Which of the crystals that contain nitrogen has the wanted band gap

To find which of 10 crystals that contain nitrogen had a band gap of 0.851 eV (tolerance 0.040 eV), I calculated the band gap candidate by candidate using SIESTA with vdW-DF-cx. The crystal structures had been relaxed with PBE before these calculations.

The mean atomic mass of each candidate was already known and is listed below.

```
candidate         mean atomic mass (u)
NbAlWN3 (P-6)                    57.62
Zr3Ge3N8 (R-3m)                  43.12
ZnSiN2 (R3m)                     30.37
ZnGeN2 (Pna2_1)                  41.51
Zr5SnN8 (F-43m)                  49.06
Y2ZrS2N2 (P-6m2)                 51.60
MoN (NiAs type)                  54.98
ZrHfN2 (P-6m2)                   74.43
TiN (rock salt)                  30.94
Nb2WCN2 (Ima2)                   68.28
```

Among crystals that contain nitrogen, earlier results showed mean atomic mass and band gap mostly moving in opposite directions: a higher mean atomic mass usually meant a smaller band gap. This guided the choice.

1. The search began with ZnGeN2, for which I got 1.737 eV.
2. Since the value was too high, I went for NbAlWN3, with a higher mean atomic mass of 57.62 u. It came out at 0.000 eV.
3. A linear estimate from the previous two results put the target at a mean atomic mass near 49.73 u. Next was Zr5SnN8, whose mean atomic mass of 49.06 u was the closest left, and it came out at 0.843 eV.

That was within the tolerance of the target, so this crystal was the one I was looking for.